Searching crystals that contain aluminium for a chosen density

Among 13 crystals that contain aluminium, find one with a density of 4.984 g/cm³ to within 0.500 g/cm³. Each candidate needs its own PBEsol calculation in VASP. The mean atomic mass of each candidate is known in advance. Here it is.

\begin{tabular}{lrr}
\hline
candidate & structure & mean atomic mass (u) \\
\hline
Al3B3PN5 & P3m1 & 17.87 \\
Al4GeSb2Te & I-42m & 68.96 \\
Al2Ga4As3P3 & C2 & 54.21 \\
Al5As3P2 & Imm2 & 42.16 \\
KNaAl2Te4 & I422 & 78.31 \\
Ti6AlSiC4 & P-6m2 & 32.53 \\
Na2AlBC2 & P-6m2 & 17.97 \\
ZnAlPt6 & P4/mmm & 157.86 \\
Al3Sb2P & I-4m2 & 59.24 \\
Al3In & P-6m2 & 48.94 \\
Al4As3P & Cm & 45.46 \\
InAlSb2 & P-4m2 & 96.33 \\
AlCoIrW & P4mm & 115.49 \\
\hline
\end{tabular}

For crystals that contain aluminium, earlier results link mean atomic mass and density. Where the mean atomic mass is higher, the density is mostly higher too. That steers the search.

First up is Al5As3P2, with a result of 3.197 g/cm³. This is below the target. Next comes Al3Sb2P, whose mean atomic mass is higher: 59.24 u. It gives 3.772 g/cm³. A straight line through the last two results puts the target at a mean atomic mass of about 95.24 u. Of the candidates left, InAlSb2 comes nearest, at 96.33 u, and it gave 5.025 g/cm³. The search ends here. This crystal is the one.